The aim is to find, among 11 crystals that contain gallium, one with a band gap of 0.57 eV within 0.09 eV. Candidates are calculated one at a time with PBE+D3(BJ) in Quantum ESPRESSO. Before these calculations, the structures were relaxed with PBE, which is not the method used here.

The following table lists the mean atomic mass of each candidate, which is already known.

| candidate | mean atomic mass (u) |
|---|---|
| La3Mg3GaTl2 (P-6) | 107.6 |
| AlGa3O6 (R3) | 33.2 |
| Al2GaInO6 (P-6m2) | 33.5 |
| GaN (wurtzite) | 41.9 |
| GaIn4Sb5 (R3m) | 113.8 |
| AlGa2N3 (Cc) | 34.7 |
| Ga2SbAs (R3m) | 84.0 |
| AlGa6Sb4As3 (R3m) | 82.7 |
| GaInSbAs (R3m) | 95.3 |
| GaInCdO4 (R3m) | 51.6 |
| Ga3InN4 (Pm) | 47.5 |

Within crystals that contain gallium, earlier data show that crystals with a higher mean atomic mass mostly have a smaller band gap. This is used to direct the search.

First, AlGa3O6 is calculated, giving 3.03 eV. The result exceeds the target, so the search turns to a higher mean atomic mass. With La3Mg3GaTl2, whose mean atomic mass is 107.6 u, the value is 0.00 eV. A linear estimate places the target at a mean atomic mass of about 93.6 u. Among the remaining candidates, GaInSbAs is nearest with 95.3 u, and its result is 0.00 eV. The value lies below the target. The next candidate has a lower mean atomic mass: AlGa6Sb4As3, at 82.7 u, which gives 0.00 eV. This is too low, so a crystal with a lower mean atomic mass is taken next: GaInCdO4, whose mean atomic mass is 51.6 u. It gives 0.61 eV. GaInCdO4 meets the target with 0.61 eV, after five runs.